Which of the sheets that contain hafnium has the wanted band gap

Using r2SCAN+rVV10 in the unnamed code, I went through 9 sheets that contain hafnium one at a time to find one with a band gap of 2.54 eV, allowing 0.09 eV. For each candidate, the mean nearest-neighbour distance from earlier calculations is shown in the table.

```
candidate            form  mean nearest-neighbour distance (Å)
HfBrN            3 layers                                 2.33
Hf3SnSe8     single layer                                 2.68
Hf4BrN4Cl3   single layer                                 2.29
HfS2             2 layers                                 2.54
Hf4PtTeSeS8  single layer                                 2.52
HfSn3S8          3 layers                                 2.56
HfSe2            3 layers                                 2.67
Hf3SnSe2S6   single layer                                 2.57
Hf4PtSe2S8   single layer                                 2.51
```

I relied on a trend seen in earlier results for sheets that contain hafnium: a larger mean nearest-neighbour distance mostly came with a smaller band gap.

1. The search began with Hf4PtTeSeS8, for which I got 0.34 eV.
2. The result was below the target, so the next candidate needed a smaller mean nearest-neighbour distance. I chose Hf4BrN4Cl3 (2.29 Å), which gave 2.56 eV.

That matched the target of 2.54 eV within the tolerance, which made this crystal the answer.